The task is to find, among 12 crystals of space group R-3, a crystal whose mean nearest-neighbour distance is 2.2902 Å within 0.0200 Å. The calculations use HSE06+D3 in VASP 6.6.1. They are done one candidate at a time. For each candidate, the mean atomic mass is already known:

| candidate | mean atomic mass (u) |
|---|---|
| Cu2GeCl6 | 45.82 |
| S | 32.06 |
| Se | 78.97 |
| SiBiTe3 | 123.97 |
| SnI3 | 124.85 |
| GeI3 | 113.33 |
| AsCl3 | 45.32 |
| InGeTe3 | 114.05 |
| ZrCu2Cl6 | 47.89 |
| SiI3 | 102.20 |
| GeCl3 | 44.75 |
| MgPSe3 | 58.44 |

We know something from earlier results. In crystals of space group R-3, the mean nearest-neighbour distance is mostly larger when the mean atomic mass is higher. The search uses this.

1. The first candidate is Se. Its mean nearest-neighbour distance comes out as 2.3442 Å.
2. The result is too high. MgPSe3 has a lower mean atomic mass, namely 58.44 u. It comes out at 2.2941 Å.

This crystal is the one sought. The search took two runs.